# Finding a crystal with a chosen minimum direct gap among crystals of three elements

Among 11 crystals of three elements, one is sought whose minimum direct gap is 0.893 eV within 0.100 eV. Calculations with PW91 in FLEUR MaX-R8.1 are run on one candidate after another. Relaxation of the structures was done separately, with PBEsol. The table below gives the mean atomic mass of each candidate, which is known beforehand.

```
candidate  structure  mean atomic mass (u)
YAlO3           Imma                    33
GaInP2         P-4m2                    62
AlCuO2      P6_3/mmc                    31
MgCdTe2          R3m                    98
GaAlN2          R-3m                    31
YAlO3         I4/mcm                    33
Sc5In2N7        C2/m                    39
HfTiO4         P-4m2                    48
NaBiSe2         R-3m                    97
Bi2SeO2       I4/mmm                   106
ZrTi3O8         C222                    30
```

We can use a trend seen before in crystals of three elements: a higher mean atomic mass mostly comes with a smaller minimum direct gap. It points to the next candidate.

First up is AlCuO2, with a minimum direct gap of 2.568 eV. That is above the target. A crystal with a higher mean atomic mass should help, so GaInP2 (62 u) is next, giving 0.948 eV. This is the one. No further candidates are needed.